## Screening films with (11-20) faces that contain copper by work function

We want a crystal with a work function of 4.00 eV, within 0.03 eV, from a list of 15 films with (11-20) faces that contain copper. Method: PBEsol, program: GPAW 26.7.0, one candidate per run. For a start, here is the mean nearest-neighbour distance of each candidate from earlier calculations.

```
candidate,crystal structure,film,mean nearest-neighbour distance (Å)
Li4AlCu2Ag(11-20),R-3m,6.4 Å,2.484
InCuAgSn(11-20),P3m1,8.5 Å,2.624
Li2AlCuAs2(11-20),R3m,6.2 Å,2.447
CoCu(11-20),R-3m,6.2 Å,2.378
Al2CoCu3(11-20),–,"8 Å, Co at the surface",2.392
Al4CuRu(11-20),R-3m,8.2 Å,2.458
TiAl3Cu(11-20),P3m1,8.3 Å,2.544
Al2GaCu2(11-20),P3m1,6.2 Å,2.482
CrCuSe2(11-20),R3m,7.4 Å,2.368
Al2InCu3(11-20),–,"8 Å, In at the surface",2.506
CuAuSnBi(11-20),P3m1,8.7 Å,2.659
GaCuPtAs(11-20),P3m1,3.8 Å,2.454
AlCuAg(11-20),P3m1,5.6 Å,2.499
GaCu2Bi(11-20),P-6m2,8.1 Å,2.544
ZnCuTeS(11-20),R3m,5.7 Å,2.301
```

Earlier work on films with (11-20) faces that contain copper suggests a rule of thumb: where the mean nearest-neighbour distance is larger, the work function is mostly smaller. We follow it here.

We started with CrCuSe2(11-20). Its work function comes out at 4.80 eV. Too high, so we chose TiAl3Cu(11-20), with a larger mean nearest-neighbour distance of 2.544 Å. It gives 3.99 eV. This is the crystal we were looking for, found after two runs.